Which of 13 crystals that contain nickel has a density of 5.63 g/cm³, within 0.20 g/cm³? To find out, we calculate the density with PBEsol in VASP 6.6.1, one candidate at a time.

We do not need to calculate the mean atomic mass, because it is already known for all candidates, and the table lists it.

| candidate | structure | mean atomic mass (u) |
|---|---|---|
| Ni2Pd2SiGe3 | Pm | 72.03 |
| V2NiSi6 | Immm | 36.57 |
| CoNiRu2Si8 | P2/m | 45.37 |
| Al4NiRhRu2 | Pmm2 | 58.96 |
| MnCo2NiB4 | Pm | 34.34 |
| Mg4Ni3AgSb4 | P-43m | 72.35 |
| TiNiCu2 | F-43m | 58.41 |
| HfNiPb5 | P4/mmm | 181.88 |
| CoNiCu2 | Imm2 | 61.18 |
| Co2Ni2Si3Ge | Pm | 49.02 |
| ErNiBi | half-Heusler | 144.98 |
| NiCu5Sn2 | Pmm2 | 76.73 |
| Ba3Ta2NiO9 | P-3m1 | 65.10 |

A useful guide here comes from earlier results for crystals that contain nickel. In these, a higher mean atomic mass is mostly found together with a higher density, and we chose candidates accordingly. First we calculate Co2Ni2Si3Ge, which gives 6.83 g/cm³. Since we are above the target, we look for a lower mean atomic mass. For V2NiSi6 it is 36.57 u, and the result is 4.33 g/cm³. A linear estimate from the last two results points to a mean atomic mass of roughly 43.04 u. Among the crystals not yet calculated, CoNiRu2Si8 is nearest at 45.37 u, and we obtain 5.49 g/cm³. So this is the crystal that was sought, and the search ends at this point.